For 12 crystals of three elements I look for an elastic constant C13 of 58.54 GPa, allowing 7.00 GPa. The elastic constant C13 is calculated in SevenNet with SevenNet-0, one candidate after another. Earlier calculations give the following values of volume per atom for the candidates.

```
candidate  structure  volume per atom (Å³)
InTlS2      P6_3/mmc                24.787
SnSiO4           I-4                19.010
Zr2TaC      P6_3/mmc                17.064
LaNbGe3     P6_3/mmc                21.036
YAlO3            R3m                12.133
Zr4HfS10        I4/m                20.456
W2MoC3         P-6m2                10.537
AlCo2Ag        P-6m2                13.357
VSiC2           P3m1                10.686
Sr3EuSi8         R32                23.128
HfCu2Si2      I4/mmm                14.241
Ta3W2N5        P-6m2                10.674
```

I choose candidates with the help of earlier results for crystals of three elements: in these, the volume per atom and the elastic constant C13 mostly move in opposite directions, so a larger volume per atom points to a lower elastic constant C13.

Ta3W2N5 comes first and gives 195.32 GPa. Since the result lies above the target, I choose a candidate with a larger volume per atom. It is Zr4HfS10 (20.456 Å³), and the result is 91.17 GPa. On a straight line through the last two results the target lies at a volume per atom of about 23.521 Å³, so I go to Sr3EuSi8, which comes nearest among the rest at 23.128 Å³. It yields 47.94 GPa. A linear estimate from the last two results places the target near a volume per atom of 22.473 Å³. The closest remaining candidate is LaNbGe3 (21.036 Å³). It gives 61.90 GPa. This is the crystal I was looking for.